We seek the strain along [110] under uniaxial stress that brings the volume per atom of SiGe (zinc blende) to 21.76 Å³, within 0.01 Å³, using MACE-MPA-0 calculations in MACE. Runs can be made only at -0.5, 0, +0.5 and +1 %.

Starting at 0 %: 21.70 Å³. The value so far is too low. Since stretching a crystal usually gives it more volume, the next setting is +0.5 %, on the side this indicates. It gives 21.76 Å³. This is within the tolerance, and the search ends.